We look for the pressure that brings the volume per atom of Ca2ZrSnO6 (P4/mmm) to 12.857 Å³, to within 0.030 Å³, calculating with PET-MAD-S 1.6+D3(BJ) in UPET 0.3.1. The settings available for the runs were 0, 2.5, 5, 7.5 and 10 GPa, and no others.

Starting with 2.5 GPa, we get 13.142 Å³. The value so far is too high. Since pressure lowers the volume per atom, the next setting should lie on the side that corrects this, so we try 7.5 GPa, which gives 12.799 Å³. Since the results at 2.5 GPa and 7.5 GPa bracket the target, the next run is at 5 GPa, in between. The result is 12.964 Å³. The results for 5 GPa and 7.5 GPa, two neighbouring settings, bracket the target of 12.857 Å³, but each lies outside the tolerance. The nearest is the one for 7.5 GPa, which gives 12.799 Å³. A straight line between the two results crosses the target at about 6.6 GPa.

The runs discussed so far are summarised below in the order in which they were performed.

<table>
<tr><th>pressure (GPa)</th><th>volume per atom (Å³)</th></tr>
<tr><td>2.5</td><td>13.142</td></tr>
<tr><td>7.5</td><td>12.799</td></tr>
<tr><td>5</td><td>12.964</td></tr>
</table>